Memo: which of the point defects in crystals that contain tellurium meets the wanted defect formation energy

Out of 12 point defects in crystals that contain tellurium, I want one whose defect formation energy comes to 1.9 eV within 0.2 eV. The calculations use r2SCAN+D3(BJ) in the unnamed plane-wave code, and I do them for one candidate at a time.

For each candidate, the maximum shift of a host atom is known from earlier calculations:

| candidate | crystal structure | defect | max. shift of a host atom (Å) |
|---|---|---|---|
| HfTaTeSe3 | Pm | Se vacancy (site 4 of 6), cell of 23 atoms | 0.088 |
| Zr3TiTe7Se | P3m1 | Zr vacancy (site 3 of 3), cell of 35 atoms | 0.943 |
| AlGa2Te3 | C2/m | Xe interstitial, cell of 37 atoms | 1.398 |
| Bi2TeSe2 | R-3m | Se vacancy, cell of 34 atoms | 0.133 |
| CuTe | Pmmn | Cu vacancy, cell of 31 atoms | 0.201 |
| Zr3PtTe4S4 | Pm | Pt-on-Zr antisite (site 1 of 3), cell of 24 atoms | 0.391 |
| Hf2TeSeS2 | P3m1 | Te interstitial, cell of 25 atoms | 1.367 |
| Mo4Te3Se4S | P3m1 | Se-on-Te antisite (site 1 of 3), cell of 48 atoms | 0.039 |
| Mo4TeSe4S3 | Pm | Te-on-Se antisite (site 1 of 4), cell of 24 atoms | 0.053 |
| Mo4Te3S5 | P3m1 | Mo vacancy (site 1 of 4), cell of 35 atoms | 0.215 |
| Hf2TeSe2S | P3m1 | Se-on-Te antisite, cell of 24 atoms | 0.037 |
| Bi2Sb4Te9 | Cm | Bi vacancy (site 2 of 2), cell of 29 atoms | 0.555 |

Earlier results for point defects in crystals that contain tellurium show that those with a larger maximum shift of a host atom mostly have a higher defect formation energy. I used this to guide the choice.

For the Se-on-Te antisite in Mo4Te3Se4S, the first candidate, I get −0.8 eV. That is too low, so the next candidate should have a larger maximum shift of a host atom. I chose the Bi vacancy in Bi2Sb4Te9, whose maximum shift of a host atom is 0.555 Å. It gives 2.0 eV. This is the crystal I was looking for, so the search ends here.